## The minimum direct gap of YN (rock salt) and the pressure that delivers it

At what pressure does the minimum direct gap of YN (rock salt) reach 0.54 eV, to within 0.01 eV? Calculations with PBE in the unnamed plane-wave code answer the question. The choice is limited, as the calculations can be carried out only at -2, -1, 0, 0.9, 2.1, 4.5, 9 and 15 GPa.

The first run, at 2.1 GPa, gives 0.58 eV.

So far the value is too high, and with a single run there is no telling which direction helps. At 15 GPa, the second run gives 0.39 eV.

The linear estimate from the two latest runs is about 4.82 GPa. Running at 4.5 GPa, the nearest possible setting, gives 0.54 eV.

The result is within the tolerance, so the search finishes after three runs.